This section follows a search for the biaxial strain in the (100) plane that gives Al3InP4 (Amm2) a maximum zone-centre phonon frequency without LO shift of 424.74 cm⁻¹, within 2.00 cm⁻¹, the maximum zone-centre phonon frequency without LO shift being calculated with PBEsol in VASP 6.6.1. The calculations, however, can be carried out only at the settings -2, -1, 0, +1 and +2 %, and the answer must therefore be sought among these values.

At +2 %, the starting point, the result is 410.47 cm⁻¹.

The search began at an end of the available settings, where the result proved too low. With every remaining option on the opposite side, the natural next step was 0 %, and it produced 430.84 cm⁻¹.

Drawing a straight line through the last two points, one expects the target near +0.6 %. The run at +1 %, the nearest setting to this, yields 419.73 cm⁻¹.

Although the results for 0 % and +1 %, which are neighbours among the available settings, bracket 424.74 cm⁻¹, neither falls within the tolerance, and the search closes without success. The closer result belongs to +1 %, at 419.73 cm⁻¹, and a linear interpolation places the target at roughly +0.5 %.